At what biaxial strain in the (0001) plane does the band gap of GaInSeS (R3m) come to 0.60 eV, within 0.03 eV? Calculations with PBE+D3(BJ) in Quantum ESPRESSO answer this. The available settings are limited to -1.6, -0.8, 0, +0.8 and +1.6 %.

The first run, at 0 %, gives 0.76 eV. That is too high, and a single run doesn't tell us which way to go, so a second run is made at +0.8 %. It gives 0.60 eV. The result is close enough to the target, so we are done after two runs.